**Ni3PtSiGe3 (Pm): finding the biaxial strain in the (001) plane that gives the wanted volume per atom**

To find the biaxial strain in the (001) plane at which the volume per atom of Ni3PtSiGe3 (Pm) comes to 13.2 Å³, give or take 0.1 Å³, I did a series of PBEsol runs in VASP. Runs are possible at -3.6, -2.4, -1.2 and 0 % and at no other settings.

I started at 0 %, which gives 13.6 Å³.

The result so far is too high. Since stretching a crystal usually gives it more volume, I moved to −2.4 %, which gives 13.4 Å³.

I kept going the same way, to −3.6 %, and got 13.2 Å³.

That is close enough to 13.2 Å³, so I ended the search here.